In this example we had 17 crystals that contain selenium and wanted to find one with a density of 4.663 g/cm³, within 0.200 g/cm³. We calculated the density with PBE+D3(BJ) in GPAW 26.7.0, one candidate at a time. To guide the search, we used the mean atomic mass, which was already known for all candidates. The table below gives it.

| candidate | mean atomic mass (u) |
|---|---|
| Na2ZnSiSe4 (P-3m1) | 56.92 |
| ZrHf2SeS5 (P3m1) | 76.39 |
| WMo3Se2S6 (Pm) | 68.50 |
| Mo2SeS3 (P3m1) | 61.18 |
| SbSeS (C2/m) | 77.60 |
| NbPt3Se8 (P2/m) | 109.16 |
| TaW3SeS7 (P3m1) | 86.32 |
| Ta2WMoSe8 (P3m1) | 106.12 |
| GaSbTeSe2 (R3m) | 95.41 |
| Zn3SeS2 (P3m1) | 56.54 |
| Zr3TiTe4Se4 (P3m1) | 95.65 |
| WMoTe2Se2 (Pm) | 115.49 |
| ZrHf3Se7S (Cm) | 100.96 |
| Bi2Te2Se (P2/m) | 150.43 |
| ZrPtTe2Se2 (P2/m) | 116.57 |
| Al4Te2SeS (P3) | 59.27 |
| Hf5Se7S3 (Cm) | 102.76 |

From earlier results we knew that, for crystals that contain selenium, the density mostly rose with the mean atomic mass. So when we needed a higher density, we looked at candidates with a higher mean atomic mass.

The first candidate was TaW3SeS7, and its density came out as 7.955 g/cm³. Since the value was too high, the next candidate needed a lower mean atomic mass. We took Zn3SeS2 (56.54 u), which gave 4.589 g/cm³. The value lay within the tolerance, so this crystal was the one, and the search was complete after two runs.